The aim was to find the strain along [0001] under uniaxial stress at which the minimum direct gap of Li2TaNbO6 (R-3) reached 2.82 eV, within 0.01 eV. Calculations with PBE in ABINIT 10.8.3 were used to answer this. The workflow allowed runs at 0, +1.5, +3 and +4.5 % and at no other settings.

A first calculation was made at 0 %. The result was 2.98 eV. A value that was too high came from the first run, which had used the setting at the end of the range. The search therefore continued with +3 % on the only side left, and this run gave 2.91 eV.

The last step had gone the right way but not far enough, so the next run was made at +4.5 %, further on. It gave 2.82 eV. This value was accepted as within the tolerance, which ended the search.

The runs are tabulated below in the order in which they were performed.

```
strain (%)  minimum direct gap (eV)
0                              2.98
3                              2.91
4.5                            2.82
```